Calculations with PBE in VASP 6.6.1 are used to find the strain along [001] under uniaxial stress at which Zn2CrFe (P4/mmm) has a transverse strain of -0.39 %, within 0.07 %. The workflow accepts -1.6, -0.8, +0.8 and +1.6 % as settings and no others.

The search starts at -1.6 %, where the result is 0.70 %. The current value is too high. Since a crystal that is stretched in one direction usually shrinks across it, the next run uses -0.8 %, which gives 0.34 %. Drawing a straight line through the last two results puts the target near +0.82 %. The next run uses +0.8 % and gives -0.36 %. The target of -0.39 % is met within the tolerance after three runs.